Out of 11 crystals that contain indium, we wanted the one whose effective electron mass is 0.118 mₑ, give or take 0.020 mₑ. Each candidate was calculated in turn with SCAN, using VASP. The structures were not relaxed with the same method. That step had been done with r2SCAN beforehand.

Here is the band gap of each candidate, taken from earlier calculations:

```
candidate           band gap (eV)
Al3InSb3As (Cm)              0.56
AlIn7P8 (P-42m)              1.25
Al3In5N8 (C2/m)              1.55
AlIn5As3P3 (P3m1)            0.65
AlGa2InO6 (R3)               3.29
Al5GaIn2As8 (Imm2)           1.00
GaInS3 (R3c)                 0.74
In4SiO8 (C2/m)               1.66
AlIn3SbP3 (Pmm2)             0.56
AlIn3Cu4O8 (P2/m)            0.85
Sc3InN4 (P2_1/m)             1.22
```

A helpful pattern from earlier work on crystals that contain indium is that those with a larger band gap mostly have a larger effective electron mass. We can use that to decide which candidate to try.

1. I started with Sc3InN4, which gives 0.462 mₑ.
2. This is more than the target, which points toward a smaller band gap. Al3InSb3As, with 0.56 eV, gives 0.100 mₑ.

This crystal is the answer, since its result is within the tolerance of the target.